Candidates for a target effective hole mass among crystals of three elements

Objective: identify which of 10 crystals of three elements has an effective hole mass of 0.35 mₑ, within 0.07 mₑ. The effective hole mass is calculated with r2SCAN+rVV10 in the unnamed code, one candidate at a time. Minimum direct gap for each candidate, from earlier calculations:

| candidate | minimum direct gap (eV) |
|---|---|
| SiPbN2 (P3m1) | 1.65 |
| CdSn5S6 (Pm) | 0.90 |
| MgSn3O4 (Cm) | 1.62 |
| BaGeO3 (R32) | 1.78 |
| MoTeSe (P6_3mc) | 1.31 |
| Ga4As3P (Amm2) | 1.29 |
| La4Te3S3 (R3m) | 1.30 |
| BiSbTe3 (R3m) | 0.49 |
| ZnSiN2 (R3m) | 1.15 |
| TiSiS4 (P-4m2) | 1.56 |

Within crystals of three elements, earlier results link a larger minimum direct gap to a larger effective hole mass in most cases. The selection relies on this.

The search starts with BaGeO3, which gives 2.02 mₑ. The result is above the target, so the next candidate has a smaller minimum direct gap: ZnSiN2, at 1.15 eV. It gives 0.68 mₑ. Joining the last two results by a straight line gives a minimum direct gap of roughly 0.99 eV for the target. The closest candidate left is CdSn5S6, with 0.90 eV. It gives 0.33 mₑ. This crystal is the one sought. The search is complete.